### Screening crystals of three elements by elastic constant C12

Which of 11 crystals of three elements has an elastic constant C12 of 47.22 GPa, within 3.00 GPa? We calculate the elastic constant C12 for one candidate at a time with optB88-vdW in CP2K 2026.2. We already know the volumes per atom from earlier calculations. They are:

```
candidate	structure	volume per atom (Å³)
Ti3AuC	Pm-3m	14.56
ZrGeN2	R-3m	13.35
ReTeS	P6_3mc	21.64
Pt4Se5S3	P3m1	20.80
Cs2PtI6	Fm-3m	42.20
SnIBr	P3m1	38.72
CdPbAs2	I-42d	31.46
SnSeS	P3m1	25.49
ZnGeP2	I-42d	20.82
Ba2HfO4	I4/mmm	16.98
HfPbO3	cubic perovskite	14.15
```

Earlier results for crystals of three elements link the two properties: a larger volume per atom usually means a lower elastic constant C12. We use this to choose. We start with SnIBr, which gives 10.35 GPa. This lies below the target. We move to a smaller volume per atom and pick ReTeS (21.64 Å³). It gives 33.25 GPa. That is too low. So we take a crystal with a smaller volume per atom: Ba2HfO4, at 16.98 Å³. It gives 59.44 GPa. With a straight line through the last two results, we expect the target near a volume per atom of 19.15 Å³. We take Pt4Se5S3 (20.80 Å³) and get 52.85 GPa. This lies above the target. We move to a larger volume per atom and pick ZnGeP2 (20.82 Å³). It gives 49.29 GPa. So this crystal is the one. The search took five runs.